### The biaxial strain in the (0001) plane at which YCuO2 (P6_3/mmc) reaches a set in-plane stress

At which biaxial strain in the (0001) plane does the in-plane stress of YCuO2 (P6_3/mmc) come to -0.873 GPa, within 0.200 GPa? The search answers this with MACE-MPA-0 calculations in MACE. Calculations are available only at -1, -0.5, +0.5 and +1 %.

The search starts at +0.5 %. The result is 0.920 GPa. A result that is too high calls for a change of setting. The change is chosen because more stretching needs more tensile stress. -1 % is taken next. It yields -1.824 GPa. A linear estimate from the last two runs puts the target near -0.48 %. The closest setting that can be used is -0.5 %. The run there gives -0.912 GPa. The tolerance is met. The search took three runs in total.